**Matching a set transverse speed of sound within crystals of space group P2/m**

The target is a transverse speed of sound of 3.21 km/s, with a tolerance of 0.07 km/s, among 11 crystals of space group P2/m. Each candidate is calculated in turn with PET-MAD-S 1.6 in UPET. Already available for all candidates is the mean atomic mass, given in this table.

<table>
<tr><th>candidate</th><th>mean atomic mass (u)</th></tr>
<tr><td>Hf4Si3Ge</td><td>108.86</td></tr>
<tr><td>Ge2Sn4Te3Se3</td><td>103.32</td></tr>
<tr><td>TaRe2Mo</td><td>162.33</td></tr>
<tr><td>Zr4Si3Ge</td><td>65.22</td></tr>
<tr><td>TiNbRu2O8</td><td>39.24</td></tr>
<tr><td>Hf2TiN2</td><td>86.57</td></tr>
<tr><td>ZrHfTiRuN4</td><td>59.33</td></tr>
<tr><td>ZrHfRu2N4</td><td>65.99</td></tr>
<tr><td>HfNbMo2</td><td>115.82</td></tr>
<tr><td>TaMo3N4</td><td>65.60</td></tr>
<tr><td>Ti4Si3Ge</td><td>43.54</td></tr>
</table>

Earlier results for crystals of space group P2/m show that those with a higher mean atomic mass mostly have a lower transverse speed of sound. This guides the choice of candidates. First in line is TaMo3N4, with a transverse speed of sound of 3.93 km/s. That is too high, so a crystal with a higher mean atomic mass comes next: Ge2Sn4Te3Se3, with 103.32 u. It gives 2.10 km/s. A linear estimate from the last two results gives a mean atomic mass of about 80.44 u. With 86.57 u, Hf2TiN2 is the closest of the remaining crystals, and it yields 3.17 km/s. That makes it the crystal sought, and the search stops after three runs.